Task: among 13 crystals that contain mercury, find one with a maximum zone-centre phonon frequency without LO shift of 201.4 cm⁻¹, within 5.0 cm⁻¹. The maximum zone-centre phonon frequency without LO shift is calculated one candidate at a time with Stillinger-Weber in LAMMPS. Candidates with their known mean atomic mass:

```
candidate,mean atomic mass (u)
Hg4TeSe2S (P3m1),140.0
Zn2Cd3HgTe6 (Cm),119.5
Zn3Hg2Te4Se (Imm2),118.7
ZnCdHg2Te4 (Pmm2),136.2
Cd3Hg3TeS5 (P3m1),102.2
Hg5Te4Se (R3m),159.2
CdHg2Se3 (Imm2),125.1
HgCdTe2 (P-4m2),142.1
ZnCd2Hg2Se5 (Imm2),108.6
Zn5CdHg2Te8 (Pm),116.3
Cd3HgTeSe3 (P3m1),112.8
Zn2HgTe3 (P6_3mc),119.0
Hg3TeSe2 (P3m1),147.9
```

In earlier results on crystals that contain mercury, mean atomic masses and maximum zone-centre phonon frequencies without LO shift mostly move in opposite directions: a higher mean atomic mass, a lower maximum zone-centre phonon frequency without LO shift. That guides the choice.

First up: CdHg2Se3. Result: 239.8 cm⁻¹. To bring the value down, the next candidate has a higher mean atomic mass: Hg4TeSe2S (140.0 u). It returns 330.1 cm⁻¹. Mean atomic mass pointed one way, but the result for Hg4TeSe2S went the other. The rule of thumb has limits. To bring the value down, the next candidate has a higher mean atomic mass: Hg3TeSe2 (147.9 u). It returns 210.9 cm⁻¹. Too high. A crystal with a higher mean atomic mass comes next: Hg5Te4Se, at 159.2 u. It gives 201.5 cm⁻¹. That matches 201.4 cm⁻¹ within the tolerance, so this is the crystal.